Sought is the one among 14 crystals that contain sulfur whose minimum direct gap equals 1.9 eV within 0.1 eV. Each candidate is calculated in turn with HSE06+D3 using VASP.

Earlier calculations give the following values of mean nearest-neighbour distance for the candidates.

| candidate | structure | mean nearest-neighbour distance (Å) |
|---|---|---|
| NbS3 | P-1 | 2.229 |
| Bi6Te3Se4S2 | Cm | 2.880 |
| Mg2Al2Te2S3 | P-3m1 | 2.418 |
| Hf2TiSe4S2 | C2/m | 2.544 |
| InS | R-3m | 2.517 |
| P2Te2S | R-3m | 2.615 |
| Al2Bi2Te3S3 | Pm | 2.609 |
| Mo4Se7S | R3m | 2.463 |
| Au2C2SN2O | Pm | 1.446 |
| Mg2Sc2Te2S3 | P-3m1 | 2.549 |
| Mg2Ga2Te2S3 | P-3m1 | 2.428 |
| Hf2TiSe5S | P3m1 | 2.594 |
| PdPt3S8 | R-3m | 2.367 |
| H6C8S | P2_1 | 1.199 |

In earlier results for crystals that contain sulfur, those with a larger mean nearest-neighbour distance were mostly the ones with a smaller minimum direct gap. This is used to pick the next candidate. Starting with InS, the calculation gives 1.7 eV. Since the result is too low, the next candidate has a smaller mean nearest-neighbour distance. Mg2Ga2Te2S3, with 2.428 Å, gives 2.9 eV. Too high. Moving to a larger mean nearest-neighbour distance, the next choice is Mo4Se7S (2.463 Å), which yields 1.9 eV. That is close enough to 1.9 eV, so the search stops after three runs.